# Searching crystals of space group P4/mmm that contain platinum for a given elastic constant C33

The question is which of 8 crystals of space group P4/mmm that contain platinum has an elastic constant C33 of 298.16 GPa, within 5.00 GPa. To answer it, the elastic constant C33 is calculated with SevenNet-l3i5 in SevenNet 0.13.0, one candidate after the other. The volume per atom of each candidate is known from earlier calculations and is listed below.

<table>
<tr><th>candidate</th><th>volume per atom (Å³)</th></tr>
<tr><td>Co2NiPt</td><td>12.2</td></tr>
<tr><td>Ti4Co5Pt</td><td>13.2</td></tr>
<tr><td>Ni3PtSi8</td><td>14.0</td></tr>
<tr><td>Al4Co2NiPt</td><td>12.5</td></tr>
<tr><td>Zr2CuPt</td><td>18.2</td></tr>
<tr><td>Ti2CuPt</td><td>15.2</td></tr>
<tr><td>Mn2CoPt</td><td>13.7</td></tr>
<tr><td>Hf2CuPt</td><td>17.8</td></tr>
</table>

The choice here is guided by earlier results for crystals of space group P4/mmm that contain platinum: a larger volume per atom mostly comes with a lower elastic constant C33. We start with Zr2CuPt, which gives 143.36 GPa. This is too low, so a crystal with a smaller volume per atom is tried next: Al4Co2NiPt, whose volume per atom is 12.5 Å³. It gives 217.79 GPa. Too low. A smaller volume per atom should help, so Co2NiPt (12.2 Å³) comes next and yields 353.08 GPa. The search ends here without a match. From the results so far and the rule that guided the search, the wanted crystal should have a volume per atom between 12.2 Å³ and 12.5 Å³, but none of the untried candidates falls in that range. The closest result came from Co2NiPt, at 353.08 GPa.